Selecting from crystals of four elements by effective electron mass

Target: an effective electron mass of 0.450 mₑ ± 0.030 mₑ, sought among 12 crystals of four elements. Each candidate is a separate PBE calculation in VASP. For each candidate, the band gap is already known from earlier calculations and is given here.

| candidate | structure | band gap (eV) |
|---|---|---|
| CaZnAsI | R3m | 1.1 |
| AlGa6As5P2 | Cm | 0.7 |
| KHf2BiO6 | P4/mmm | 2.1 |
| SiGe4SnN8 | P1 | 1.4 |
| YNbCd2O6 | Cc | 2.6 |
| LaYSc2O6 | R32 | 3.9 |
| Mg3ZnSi2O8 | R-3m | 3.5 |
| Mg2Zn2SeS3 | Amm2 | 2.1 |
| AlGaInP3 | Imm2 | 1.4 |
| Ba2LaTaO6 | Amm2 | 2.7 |
| Na3CaYSe4 | P-43m | 2.5 |
| Mg2Cd3HgTe6 | Cm | 0.8 |

Earlier results for crystals of four elements show that those with a larger band gap mostly have a larger effective electron mass, and this guided the choice of candidates. The search begins with AlGaInP3, whose effective electron mass comes out at 0.130 mₑ. To bring the value up, a candidate with a larger band gap is needed. YNbCd2O6, whose band gap is 2.6 eV, gives 0.630 mₑ. To bring the value down, a candidate with a smaller band gap is needed. KHf2BiO6, whose band gap is 2.1 eV, gives 0.456 mₑ. The result lies within the tolerance, which makes this the crystal being looked for.